### Co2NiMo2Si4 (P3m1): solving for the biaxial strain in the (0001) plane that yields a given density of states near the Fermi level

This search looks for the biaxial strain in the (0001) plane that brings the density of states near the Fermi level of Co2NiMo2Si4 (P3m1) to 0.43 states/eV per atom within 0.01 states/eV per atom, using VASP 6.6.1 with PBEsol. The settings available for a run are -3, -1.5, 0 and +1.5 %, and nothing in between.

At 0 %, the first calculation comes out at 0.49 states/eV per atom. That is too high, and one run does not tell us which way to go, so we try -1.5 % next. It gives 0.42 states/eV per atom. Since the value is within the tolerance, the workflow stops at this point.